Searching films that contain aluminium for a target band gap

This section searches 8 films that contain aluminium for a band gap of 0.81 eV, with a tolerance of 0.08 eV. Each candidate is calculated in turn with PBE using GPAW. The mean nearest-neighbour distance of the candidates, as obtained in earlier calculations, is summarised in the following table.

| candidate | crystal structure | film | mean nearest-neighbour distance (Å) |
|---|---|---|---|
| Al2AsP(11-20) | P3m1 | 4.0 Å | 2.34 |
| AlCo(100) | – | 8 Å, Al at the surface | 2.44 |
| AlAs(110) | – | 10 Å, As at the surface | 2.46 |
| GaAlAs2(11-20) | P3m1 | 8.1 Å | 2.46 |
| TiAlAgRu(110) | F-43m | 4.4 Å | 2.51 |
| Al3SbAsP(11-20) | P3m1 | 4.1 Å | 2.40 |
| AlInS3(11-20) | R3c | 6.4 Å | 2.35 |
| AlN(11-20) | wurtzite | 7.8 Å | 1.85 |

Within films that contain aluminium, earlier results link a larger mean nearest-neighbour distance to a smaller value of band gap in most cases. The candidates are chosen accordingly. The calculation for TiAlAgRu(110), taken first, yields 0.00 eV. To raise the value, the next candidate is AlInS3(11-20), with a smaller mean nearest-neighbour distance of 2.35 Å. Its result is 1.20 eV. The last two results, joined by a straight line, point to a mean nearest-neighbour distance of about 2.40 Å. Al3SbAsP(11-20), with 2.40 Å, is the closest remaining candidate and gives 1.87 eV. Against the rule of thumb, the result for Al3SbAsP(11-20) lies further from the target. The mean nearest-neighbour distance alone does not determine the outcome, so the search proceeds. Because the result is too high, AlAs(110) is calculated next. Its mean nearest-neighbour distance of 2.46 Å is larger, and it yields 0.82 eV. This crystal matches the target 0.81 eV, so the search stops here after four runs.